Finding a crystal with a given minimum optical phonon frequency among crystals with the antifluorite structure

This search looks among 14 crystals with the antifluorite structure for a minimum optical phonon frequency of 161.16 cm⁻¹ within 9.00 cm⁻¹. Candidates are taken one by one, and each is calculated with r2SCAN in the unnamed code.

From earlier calculations we already know the volume per atom of every candidate, as the following table shows.

```
candidate  volume per atom (Å³)
In2Cd                     27.04
In2Pd                     21.79
V2Ni                      14.22
In2Ag                     24.12
Ga2Pt                     17.39
Zn2Sn                     21.39
Zn2Si                     16.60
Li2Te                     23.02
Li2S                      15.36
In2Au                     23.59
Hf2Ni                     19.68
Na2O                      13.84
Be2Ge                     12.81
In2Rh                     21.04
```

We can use a trend from earlier results for crystals with the antifluorite structure: those with a larger volume per atom mostly show a lower minimum optical phonon frequency.

We start with Zn2Sn, which gives 107.98 cm⁻¹.

Because the last result is too low, the next choice is Hf2Ni, a crystal with a smaller volume per atom (19.68 Å³). It gives 149.98 cm⁻¹.

The value is too low. Ga2Pt, whose volume per atom is smaller at 17.39 Å³, comes next and gives 164.66 cm⁻¹.

That is within the tolerance, so the search ends with this crystal.